**Finding the biaxial strain in the (100) plane that gives MnCu2Sn (Cmcm) a target volume per atom**

This workflow looks for the biaxial strain in the (100) plane that brings the volume per atom of MnCu2Sn (Cmcm) to 14.904 Å³, with a tolerance of 0.020 Å³. The calculations use r2SCAN in VASP 6.6.1. Only the settings -2.25, -1.5, -0.75 and 0 % can be computed.

The first run, at 0 %, gives 15.012 Å³. Because stretching a crystal usually gives it more volume, and the value so far is too high, the workflow moves to −0.75 %. This run gives 14.891 Å³. With this result inside the tolerance, the workflow stops, having used two runs in total.